The mean nearest-neighbour distance of HfGeO4 (Cmmm) is to reach 1.981 Å, within 0.002 Å, by choice of the biaxial strain in the (001) plane. Runs use WC in SIESTA. Calculations can be run at 0, +1, +2 and +3 % only.

At 0 % the result is 1.953 Å. The current value is too low. It is known that stretching a crystal usually moves its atoms apart. The next setting is therefore +1 %, giving 1.964 Å.

By a straight line through the last two runs, the target lies near +2.5 %. At +3 %, the nearest available setting, the result is 1.985 Å. Since the target falls between the results at +1 % and +3 %, the next run is at +2 %: 1.975 Å. No setting meets the tolerance. The target of 1.981 Å lies between the results for the neighbouring settings +2 % and +3 %, but neither is close enough. The closer is +3 %, with 1.985 Å. A straight line between the two reaches the target at about +2.6 %.

The runs, in the order in which they were carried out, are as follows.

| strain (%) | mean nearest-neighbour distance (Å) |
|---|---|
| 0 | 1.953 |
| 1 | 1.964 |
| 3 | 1.985 |
| 2 | 1.975 |